This search covers 9 crystals of three elements. The goal is a volume per atom of 23.0 Å³ within 0.7 Å³, and we calculate candidates one at a time using r2SCAN0 in the unnamed code.

The table below lists the mean atomic mass of each candidate, which is already known.

| candidate | mean atomic mass (u) |
|---|---|
| MgCdTe2 (Cm) | 98 |
| GePb4Te5 (R-3m) | 154 |
| Cu8Se3O (F-43m) | 63 |
| HfSnO4 (I4_1md) | 60 |
| Cs2Pb2O3 (R-3m) | 104 |
| Cs2Ge2O3 (R-3m) | 66 |
| Cs2Sn2O3 (R-3m) | 79 |
| Ca3Nb2O8 (C2/m) | 33 |
| Cu4SeO (P-43m) | 58 |

Past results for crystals of three elements point the way: a higher mean atomic mass has mostly come with a larger volume per atom, and the choice follows from that.

To start, we calculate Cu8Se3O and get 20.7 Å³. Too low a value calls for a higher mean atomic mass. The candidate Cs2Sn2O3, with 79 u, is calculated next and gives 25.7 Å³. Following a straight line through the two latest results, we aim for a mean atomic mass of about 70 u. That points to Cs2Ge2O3 (66 u), which gives 23.3 Å³. With that, the crystal we were after is found, after three runs.